This page records a search among 12 crystals that contain chlorine for a band gap of 6.39 eV, with a tolerance of 0.20 eV. Each candidate is calculated in turn with HSE06 in VASP. The geometries used here come from an earlier relaxation with PBEsol. For every candidate, the mean atomic mass is known in advance and is listed below.

```
candidate,mean atomic mass (u)
Sr4Mg2P3Cl3 (C2/m),50
Na4Br3Cl (Pm-3m),46
Cs2TiPCl (P-6m2),76
Ba2Sr2Mg2P3Cl3 (Cm),58
KNa2Cl3 (Immm),32
Cs2KLiCl4 (P4mm),57
CsTiTlCl6 (P3m1),66
CuAgCl2 (P3m1),61
AgH2ClO (Cmcm),32
IClO (R-3),59
SnClF (P4/nmm),58
Cs2InAgBr3Cl3 (Cmmm),83
```

Previous results for crystals that contain chlorine point to a trend: a higher mean atomic mass mostly comes with a smaller band gap. The search follows this trend.

A first calculation, for Ba2Sr2Mg2P3Cl3, yields a band gap of 0.64 eV.

Since the value is too low, a crystal with a lower mean atomic mass comes next. That is KNa2Cl3, at 32 u, and it yields 6.41 eV.

This crystal is the one sought, which ends the search after two runs.